# Finding the biaxial strain in the (0001) plane that gives ScAlN2 (P3m1) a chosen mean nearest-neighbour distance

The biaxial strain in the (0001) plane is adjusted until the mean nearest-neighbour distance of ScAlN2 (P3m1) lies within 0.0010 Å of 1.9657 Å. Each run uses PBE as implemented in CP2K 2026.2. Only the settings -3, -1.5, 0, +1.5 and +3 % are accessible in the calculations.

The first run, at -1.5 %, gives 1.9452 Å. It is known that stretching a crystal usually moves its atoms apart. With the current value too low, this fixes the side on which the next setting lies. The run at +1.5 % gave 1.9585 Å. Drawing a straight line through the last two points places the target near +3.1 %. At +3 %, the nearest setting, the result is 1.9653 Å. This result lies within the tolerance, so the search ends here.